Selecting crystals of space group Cmmm by their Fermi velocity

The aim was to find which of 10 crystals of space group Cmmm has a Fermi velocity of 7.63 ×10⁵ m/s, within 0.10 ×10⁵ m/s. Candidates were calculated one after another using LDA in ABINIT. Structural relaxation was carried out earlier with a separate method, PBE.

The candidates and their known mean atomic mass are listed below.

```json
[
  {"candidate": "TiSi", "mean atomic mass (u)": 38},
  {"candidate": "TaW", "mean atomic mass (u)": 182},
  {"candidate": "NbAl", "mean atomic mass (u)": 60},
  {"candidate": "AlMo", "mean atomic mass (u)": 61},
  {"candidate": "ZrSi", "mean atomic mass (u)": 60},
  {"candidate": "HfSi", "mean atomic mass (u)": 103},
  {"candidate": "NbW", "mean atomic mass (u)": 138},
  {"candidate": "TaAl", "mean atomic mass (u)": 104},
  {"candidate": "WMo", "mean atomic mass (u)": 140},
  {"candidate": "ReW", "mean atomic mass (u)": 185}
]
```

In earlier results for crystals of space group Cmmm, crystals whose mean atomic mass is higher mostly have a higher Fermi velocity. We rely on this trend when selecting candidates.

We started with NbW, which gave 7.41 ×10⁵ m/s. To raise the result, the next candidate needed a higher mean atomic mass. WMo, with 140 u, gave 7.58 ×10⁵ m/s. It is therefore the crystal that was looked for. The search required two runs.